This search fixes the pressure for which TaNbC2 (P-6m2) reaches a mean nearest-neighbour distance of 2.1964 Å, give or take 0.0020 Å. Calculations: optB88-vdW, CP2K 2026.2. We can run the calculations only at 0, 5, 10 and 20 GPa.

We begin with 5 GPa, which yields 2.2279 Å. We know that pressure usually brings the atoms closer together. With the value too high, the next setting is 20 GPa, and it returns 2.1972 Å. This is within the tolerance, so the search stops here.